### Searching crystals that contain potassium for a given elastic constant C13

The question is which of 11 crystals that contain potassium reaches an elastic constant C13 of 72 GPa, give or take 3 GPa. Each candidate gets its own MACE-MPA-0 calculation in MACE 0.3.16. Here is the mean nearest-neighbour distance of each candidate, from earlier calculations:

| candidate | structure | mean nearest-neighbour distance (Å) |
|---|---|---|
| Rb2KTa3O9 | P3m1 | 2.13 |
| KInS2 | I4/mcm | 2.74 |
| KCeTiO4 | P4/nmm | 2.10 |
| K2La2Si3O10 | I4/mmm | 1.96 |
| KLaTi2O6 | P4/mmm | 2.12 |
| K5Sr2Bi3 | I4/mmm | 3.62 |
| KLuSn2O6 | P4/mmm | 2.18 |
| KFe2BiAs | I4mm | 2.62 |
| K3ICl2 | P-6m2 | 3.29 |
| KFeNiAs2 | I-4m2 | 2.55 |
| KPbAs | P6_3/mmc | 3.17 |

In crystals that contain potassium, the trend from earlier results is that the elastic constant C13 is mostly lower where the mean nearest-neighbour distance is larger. We'll let that guide the choice.

1. We start with K5Sr2Bi3, and its elastic constant C13 comes out at 9 GPa.
2. Too low. Next is KInS2, whose mean nearest-neighbour distance is smaller at 2.74 Å, and it gives 4 GPa.
3. So KInS2 took us further from the target, even though mean nearest-neighbour distance said otherwise. Mean nearest-neighbour distance is only a rough guide, and the search continues. Since the result is below the target, we pick KCeTiO4 with its smaller mean nearest-neighbour distance of 2.10 Å. That gives 61 GPa.
4. A straight line through the last two results puts the target at a mean nearest-neighbour distance of about 1.98 Å. The closest remaining candidate is K2La2Si3O10, at 1.96 Å, and it gives 71 GPa.

So this is the crystal we were looking for.